**Finding the biaxial strain in the (0001) plane that gives PdS (NiAs type) a specified mean nearest-neighbour distance**

At which biaxial strain in the (0001) plane does the mean nearest-neighbour distance of PdS (NiAs type) come to 2.5802 Å, within 0.0010 Å? Calculations with MACE-MPA-0, carried out in MACE 0.3.16, are used to answer this. A run may be performed at each of the settings -1, 0, +1 and +2 %, but at no other setting.

The initial calculation at -1 % yields 2.5519 Å. With the value too low, the choice of the next setting follows from physics: stretching a crystal usually moves its atoms apart. The run at 0 % gives 2.5596 Å. Taking the last two runs and assuming a straight line, the target is expected near +2.7 %. The nearest possible setting is +2 %, and it gives 2.5800 Å. This result is acceptable within the tolerance, which ends the search.

The following table records each of the runs described above, in the order in which they were made.

| strain (%) | mean nearest-neighbour distance (Å) |
|---|---|
| -1 | 2.5519 |
| 0 | 2.5596 |
| 2 | 2.5800 |